Runs with optB88-vdW in SIESTA determine at which biaxial strain in the (001) plane the volume per atom of NaYAsBr (P4/mmm) comes to 24.03 Å³, within 0.06 Å³. Runs can be made at -3, -2, -1 and 0 % and at no other settings.

The run at 0 % comes first and gives 25.31 Å³.

Because stretching a crystal usually gives it more volume, a value that is too high points to the next setting, -2 %. It gives 24.47 Å³.

Fitting a straight line to the last two runs puts the target near -3.0 %. At -3 %, the nearest available setting, the result is 24.05 Å³.

The result is within tolerance, which ends the search after three runs.

The runs, listed in the order in which they were made:

| strain (%) | volume per atom (Å³) |
|---|---|
| 0 | 25.31 |
| -2 | 24.47 |
| -3 | 24.05 |